The goal is a density of 5.28 g/cm³ for LaBr3 (P6_3/m), give or take 0.02 g/cm³. The question is what pressure gets there. We use PET-MAD-S 1.6 calculations in UPET to find out. Runs were possible at a fixed set of settings only. These were 0, 1, 2 and 3 GPa.

A first calculation at 1 GPa gives 5.14 g/cm³.

The search tries 2 GPa next and gets 5.28 g/cm³. The reason for this choice is simple. The value was too low, and pressure raises the density.

That meets the target of 5.28 g/cm³, so the search is over.